# Which of the crystals that contain bromine reaches a chosen formation energy

Which of 14 crystals that contain bromine has a formation energy of -1.93 eV/atom, within 0.07 eV/atom? We calculate the formation energy with PBEsol in GPAW, one candidate at a time. Earlier calculations give the volume per atom of each candidate, as the following table lists.

| candidate | structure | volume per atom (Å³) |
|---|---|---|
| CsRbInAgBr6 | F-43m | 32.3 |
| Sr4IBr7 | Cm | 37.9 |
| CsHgBr3 | P6_3mc | 34.6 |
| Ag2IBr | R3m | 31.5 |
| CsRbPdBr6 | F-43m | 31.7 |
| Ba2AsPBr2 | P1 | 32.4 |
| CuBr | wurtzite | 22.1 |
| Rb2SeBr6 | Fm-3m | 31.9 |
| CuAgBr2 | P-4m2 | 25.3 |
| Cs2CdHgBr6 | Fm-3m | 33.6 |
| CsSrBr2Cl | Pm | 39.4 |
| Cs2Tl2Br3Cl3 | Fmm2 | 35.8 |
| Cs2BrCl | Heusler | 36.0 |
| ScNbBr2N2 | P-6m2 | 17.8 |

The choice of the next candidate follows a trend seen in earlier results for crystals that contain bromine: a larger volume per atom mostly comes with a lower formation energy.

A first calculation, for Cs2CdHgBr6, returns -1.27 eV/atom.

We are above the target and move to CsSrBr2Cl, whose volume per atom of 39.4 Å³ is larger. This gives -2.21 eV/atom.

Drawing a straight line through the two latest results, we expect the target at a volume per atom of roughly 37.7 Å³. Sr4IBr7, with 37.9 Å³, lies nearest among the rest. It yields -2.21 eV/atom.

The value lies below the target. We therefore choose CsHgBr3, with a smaller volume per atom of 34.6 Å³, and obtain -1.18 eV/atom.

A linear estimate from the last two results places the target near a volume per atom of 37.0 Å³. We take Cs2BrCl, the closest of those left at 36.0 Å³, and obtain -1.95 eV/atom.

Here the result agrees with the target of -1.93 eV/atom, which identifies this crystal as the one sought.